Using r2SCAN in VASP 6.6.1, we determine the pressure at which Cu2AgSb (F-43m) attains a volume per atom of 15.7 Å³, to within 0.1 Å³. We compute this quantity only at 0, 2, 4 and 6 GPa.

At 0 GPa, the calculation yields 16.6 Å³.

The value so far is too high. Since pressure lowers the volume per atom, the next run uses 4 GPa, which gives 16.0 Å³.

A linear estimate from the last two runs puts the target near 6.0 GPa, so we run at 6 GPa, the closest available setting, and obtain 15.7 Å³.

This run satisfies the tolerance and completes the search.

The table below lists all runs described above in the order in which we performed them.

| pressure (GPa) | volume per atom (Å³) |
|---|---|
| 0 | 16.6 |
| 4 | 16.0 |
| 6 | 15.7 |